## Finding the pressure that gives In3Ag2Au3Pd4 (P-3m1) a chosen mean nearest-neighbour distance

For In3Ag2Au3Pd4 (P-3m1), the task is to find the pressure at which the mean nearest-neighbour distance equals 2.711 Å to within 0.003 Å. The runs below are PBEsol calculations done in VASP. You may choose only among 0, 3, 6, 9 and 12 GPa, since no other settings can be run.

We start at 12 GPa. This gives 2.699 Å. At this point the value is too low. It is known that pressure usually brings the atoms closer together, so the search moves to 6 GPa. The result there is 2.723 Å.

A linear estimate from the last two runs puts the target near 9.0 GPa. The nearest setting we can use is 9 GPa. It gives 2.711 Å. This meets the tolerance, and the search finishes.